**The mean nearest-neighbour distance of GaAlN2 (Cm) as a function of share of Ga replaced by In**

The goal is a mean nearest-neighbour distance of 1.968 Å for GaAlN2 (Cm), with a tolerance of 0.003 Å. We vary the share of Ga replaced by In and calculate each case with PBE in the unnamed code. The available settings are limited to 0, 33.3, 66.7 and 100 %. Other settings cannot be computed.

We start at 66.7 %. The result is 1.956 Å. This falls short of the target. A single run cannot tell us which way to move, so we add a run at 33.3 %. It gives 1.930 Å. The direction was wrong. A run on the opposite side, at 100 %, gives 1.970 Å. This is within the tolerance of the target, so the search ends after three runs. An interpolation between the runs puts the exact value of 1.968 Å at about 95.2 %.